From a set of 11 crystals that contain strontium, a crystal with a maximum zone-centre phonon frequency without LO shift of 397 cm⁻¹, within 20 cm⁻¹, is to be found. For this, SevenNet-l3i5 calculations in SevenNet are carried out on one candidate after another. The table below lists the bulk modulus of each candidate, as obtained in earlier calculations.

```
candidate	structure	bulk modulus (GPa)
Sr2MgB2S6	C2/m	39
BaSrCuP2	Cmc2_1	40
SrHf2PbO6	P4/mmm	164
Sr2FeBiO6	P4/mmm	123
Sr4NbBiO8	C2/m	86
Sr3Fe2NiO6	P4/mmm	91
Sr5AlIn4	P4/mmm	28
Sr2TaFeO6	P4/mmm	151
Sr2Cu2SeSF2	P4mm	60
Sr3ZrNb2O9	P-3m1	165
SrMg	CsCl type	22
```

For crystals that contain strontium, the maximum zone-centre phonon frequency without LO shift is mostly higher where the bulk modulus is higher, according to earlier results. This relation informs the selection.

1. Beginning with Sr5AlIn4, the calculation yields a maximum zone-centre phonon frequency without LO shift of 143 cm⁻¹.
2. This is below the target, so a crystal with a higher bulk modulus is taken next. The choice is Sr3Fe2NiO6, whose bulk modulus is 91 GPa, and it gives 406 cm⁻¹.

The crystal thus meets the target of 397 cm⁻¹, and the search concludes.